GaTlAsP (Pmm2): finding the biaxial strain in the (001) plane for a given in-plane stress

Target: an in-plane stress of −0.5 GPa for GaTlAsP (Pmm2), within 0.1 GPa. Variable: biaxial strain in the (001) plane. Method: MACE-MPA-0 in MACE 0.3.16. The set of possible settings is fixed. It consists of -1.5, -0.75, +0.75 and +1.5 %.

Start at −1.5 %. Result: −1.0 GPa.

Because more stretching needs more tensile stress and the current value is too low, the next setting to try is −0.75 %. This yields −0.5 GPa.

The result is close enough to the target −0.5 GPa. No further run is needed.